Searching crystals that contain selenium for a given isotopically pure lattice thermal conductivity at 300 K

We search 14 crystals that contain selenium for an isotopically pure lattice thermal conductivity at 300 K of 6.66 W/(m K), allowing 0.70 W/(m K). The candidates are calculated one after another with PBEsol, using Quantum ESPRESSO.

The table below lists the Debye temperature of every candidate, taken from earlier calculations.

| candidate | elastic Debye temperature (K) |
|---|---|
| Rb2Se (antifluorite) | 139.7 |
| SrSe (rock salt) | 267.2 |
| MgPbSe2 (R-3m) | 246.0 |
| La2Se3 (P-3m1) | 180.8 |
| K2Se (antifluorite) | 192.5 |
| ZnSe (wurtzite) | 270.0 |
| BPSe4 (I-4) | 250.7 |
| ZnCdSe2 (P-4m2) | 220.2 |
| Cd2TeSe (P-4m2) | 168.8 |
| Be2SeS (P-4m2) | 548.5 |
| MgSe (NiAs type) | 350.8 |
| Mg3ZnSe4 (P-43m) | 244.2 |
| Li8Se3S (Pm-3m) | 418.2 |
| Cd2SeS (P-4m2) | 197.8 |

In crystals that contain selenium, as earlier results show, the isotopically pure lattice thermal conductivity at 300 K is mostly higher where the Debye temperature is higher. This points to which candidate to take. The search starts with Li8Se3S, which gives 7.46 W/(m K). This is too high, so the next candidate should have a lower Debye temperature: ZnSe, with 270.0 K. It gives 17.92 W/(m K). Contrary to expectation, the result for ZnSe lies further from the target. The Debye temperature is only a rough guide, and we continue. To bring the value down, we pick a crystal whose Debye temperature is lower: ZnCdSe2, at 220.2 K. The result is 7.06 W/(m K). Its value matches the target of 6.66 W/(m K) within the tolerance, and the search stops after three runs.